**Screening crystals that contain arsenic for a target band gap**

Among 14 crystals that contain arsenic, the search looks for a band gap of 1.45 eV, within 0.05 eV. Each candidate is calculated in turn with G0W0@PBE in VASP. All crystal structures had first been relaxed with PBE.

Known mean atomic masses of the candidates:

| candidate | structure | mean atomic mass (u) |
|---|---|---|
| Al4Sb2AsP | P-42m | 57 |
| AlGa2SbAs2 | I-4m2 | 73 |
| AlGaIn2AsP3 | Pmm2 | 62 |
| Al2GaInAsP3 | Pmm2 | 51 |
| GaIn2AsP2 | Imm2 | 73 |
| HgSbAsO6 | P312 | 55 |
| AlGaSbAs | Pmm2 | 73 |
| VBi2AsO8 | I-4 | 56 |
| AlBAs2 | P-4m2 | 47 |
| BaLiAs | P-6m2 | 73 |
| AlGa3As2P2 | Pmm2 | 56 |
| Tl3AsSe3 | R3m | 132 |
| AlGa2InAs2P2 | Pm | 62 |
| Al4As3P | R3m | 45 |

Earlier results show a pattern for crystals that contain arsenic. Those with a higher mean atomic mass mostly have a smaller band gap, which guides the next pick.

First: AlGaSbAs, with a band gap of 0.61 eV. Too low, so next is Al2GaInAsP3, with its lower mean atomic mass (51 u). It comes out at 2.01 eV. The result exceeds the target, so the search moves to a higher mean atomic mass: AlGaIn2AsP3 (62 u) yields 1.44 eV. This is the crystal the search was for, and no further candidate is checked.